The task is to determine at which biaxial strain in the (0001) plane the minimum direct gap of WSeS (P-3m1) comes to 1.38 eV within 0.03 eV. Each run is a PBE calculation in GPAW. The calculations were done on structures relaxed beforehand with a separate method, PBE+D3(BJ). The setting cannot be varied freely here, because results can be obtained at -1.5, 0, +1.5 and +3 % and at no other values.

The first run, at 0 %, gives 1.71 eV. Because the value is too high and one point fixes no direction, we take a second point at +3 %, where we find 1.36 eV. Since this is close enough to the target of 1.38 eV, no further runs are needed. By interpolation between the runs, the exact target of 1.38 eV corresponds to about +2.83 %.